For CdPbS2 (P3m1), the pressure that gives a change in volume per atom of −2.537 %, within 0.300 %, is sought here with PET-OMat-S in UPET. Calculations can be carried out only at the following settings: 1, 2, 3 and 4 GPa.

A first run at 2 GPa yields −4.712 %. This is too low, and one run does not show which way to go, so a second run is made at 3 GPa. It gives −6.729 %. Next, a linear estimate through the last two runs gives about 0.9 GPa, so the run is made at 1 GPa, the nearest available. It gives −2.495 %. The search is complete, since this value is within the tolerance.